I looked for the pressure at which the density of Ti3Co3Si2Ge (P-62m) reaches 6.52 g/cm³, within 0.02 g/cm³, by calculating it with SevenNet-l3i5 in SevenNet. Only 0, 3, 6 and 12 GPa can be used as settings.

The first run, at 0 GPa, gives 6.28 g/cm³. The value so far is too low. Since pressure raises the density, I moved to 6 GPa, which gave 6.51 g/cm³. That is close enough to the target of 6.52 g/cm³, and no further runs were needed.